This section describes how I searched for the biaxial strain in the (111) plane at which the mean nearest-neighbour distance of CuPd (CsCl type) equals 2.5570 Å within 0.0020 Å, with calculations at the TM level in VASP. Only -1.5, -1, -0.5 and 0 % can be used as settings.

I started at 0 %, which gives 2.5682 Å.

The value so far is too high. Since stretching a crystal usually moves its atoms apart, I moved to -0.5 %, which gave 2.5581 Å. That is close enough to the target of 2.5570 Å, and no further runs were needed.